## Matching a set minimum optical phonon frequency within crystals that contain carbon

Which of 12 crystals that contain carbon has a minimum optical phonon frequency of 39.8 cm⁻¹, within 6.0 cm⁻¹? The minimum optical phonon frequency is calculated for one candidate at a time with PBE+D3(BJ) in CP2K 2026.2. The mean nearest-neighbour distance of each candidate is known from previous calculations:

| candidate | structure | mean nearest-neighbour distance (Å) |
|---|---|---|
| Si4GeC3 | P-43m | 1.9889 |
| GeSn2C | P-4m2 | 2.3767 |
| In2CS | P3m1 | 2.2898 |
| GeSn4C3 | P-43m | 2.2996 |
| Si3C | R3m | 2.0085 |
| GeSn4C3 | P-4m2 | 2.2797 |
| SiC | Pnnm | 1.7425 |
| GePb2C | P-4m2 | 2.4724 |
| SiC | wurtzite | 1.8771 |
| GePb4C3 | P-43m | 2.4188 |
| Si2GeC | P-4m2 | 2.0609 |
| Ge3C | P3m1 | 2.1561 |

Trend from earlier results, limited to crystals that contain carbon: larger mean nearest-neighbour distance, mostly lower minimum optical phonon frequency. Candidates are picked accordingly. The first candidate is GeSn4C3 (P-43m), with a calculated minimum optical phonon frequency of 93.2 cm⁻¹. Since the value is above the target, a candidate with a larger mean nearest-neighbour distance follows: GePb2C, at 2.4724 Å. Result: 43.0 cm⁻¹. This meets the target: GePb2C, with 43.0 cm⁻¹.